**Finding the biaxial strain in the (001) plane at which ScRu (CsCl type) reaches a target strain normal to the plane**

For ScRu (CsCl type), we look for the biaxial strain in the (001) plane that gives a strain normal to the plane of 0.833 % within 0.080 %. Each run is a calculation with PBEsol in VASP 6.6.1. Each run must use one of the following settings: -1, -0.5, +0.5 and +1 %.

The run at -0.5 % serves as a starting point and gives 0.431 %.

Because the current value is too low and a crystal that is stretched in a plane usually gets thinner across it, the setting is moved accordingly. The run at -1 % gives 0.867 %.

The result falls within the tolerance, and the search stops after two runs.

Exactly 0.833 % would be expected at about -0.961 %, by interpolation between the runs.